This page records a search among 10 crystals that contain tin for a band gap of 3.2 eV (tolerance 0.1 eV). Each candidate was calculated individually with r2SCAN as implemented in the unnamed plane-wave code. The table below gives, for each candidate, the volume per atom obtained in earlier calculations.

```
candidate	structure	volume per atom (Å³)
SrCaZrSnO6	F-43m	13.608
Si3Ge3Sn2	Pc	24.587
Ge3Sn	C2/m	25.707
Ni2Ru2Si2GeSn	Pm	14.361
HfSiSn2O8	P2	10.845
ZrNi2Sn	P6_3/mmc	15.840
Si9GeSnC	Cm	19.539
Zr2Sn3O10	Cmmm	12.438
SiSn	P3m1	27.214
WSnO5	Pmc2_1	15.778
```

For crystals that contain tin, earlier results indicate that the band gap is mostly smaller where the volume per atom is larger. The choice of candidates follows this tendency.

The search begins with ZrNi2Sn, which gives 0.0 eV. As the result falls short of the target, the search moves to a smaller volume per atom. The next candidate, Zr2Sn3O10 (12.438 Å³), yields 3.1 eV. This is the crystal that was looked for, and the search concludes after two runs.